The aim is to find the share of Al replaced by Ga at which the lattice parameter b of Al2O3 (C2/m) reaches 2.92 Å, to within 0.01 Å. This is answered with PET-OMAD-S+D3(BJ) calculations in UPET. Runs may be carried out at 0, 25, 50, 75 and 100 %, and at no other settings.

At 75 %, the starting point, the result is 2.99 Å. The value is too high. With only one point there is no indication of direction, so a second run follows at 25 %, giving 2.92 Å. With this the target of 2.92 Å is met to within tolerance, and no further runs are needed.